### Matching a target shear modulus among crystals of space group P6/mmm

Among 12 crystals of space group P6/mmm, which one comes to a shear modulus of 76.41 GPa, within 4.00 GPa? To find out, PET-MAD-S 1.6 calculations are run in UPET, one crystal at a time.

Earlier calculations give the following values of volume per atom for the candidates.

| candidate | volume per atom (Å³) |
|---|---|
| LaZn3Si2 | 18.12 |
| ThRu3B2 | 13.52 |
| MoB2 | 8.76 |
| NbAl2 | 16.06 |
| ThLaRu6B4 | 13.55 |
| YPb2 | 29.05 |
| LiMgC12 | 8.56 |
| LaIr3Pb2 | 21.11 |
| SrCaPt10 | 18.39 |
| YSi2 | 19.18 |
| NaZn3Al | 17.26 |
| Sc2Zr2Al3 | 20.10 |

For crystals of space group P6/mmm, earlier results suggest that volume per atom and shear modulus move in opposite directions: a larger volume per atom usually means a lower shear modulus. This is how the candidates are chosen. First calculated: ThRu3B2, giving 114.73 GPa. That is above the target, so the next candidate has a larger volume per atom: SrCaPt10, at 18.39 Å³. It gives 75.10 GPa. So this crystal meets the target 76.41 GPa, and no further candidates need to be checked.